The minimum direct gap of LiCuS (half-Heusler) as a function of pressure

The question is at which pressure the minimum direct gap of LiCuS (half-Heusler) reaches 1.47 eV, within 0.03 eV. Calculations with G0W0@PBE in ABINIT 10.8.3 answer it. Geometries come from a separate, earlier relaxation with PBEsol. Calculations are available only at 0, 4, 8 and 12 GPa, so the answer must be chosen from these settings.

A first calculation at 8 GPa yields 1.84 eV. This is too high, and one run does not show which way to go, so a second run follows at 12 GPa. It gives 1.98 eV. A straight line through the two latest results gives about −2.6 GPa for the target. The nearest available setting, 0 GPa, yields 1.48 eV. The result is within the tolerance, which ends the search after three runs.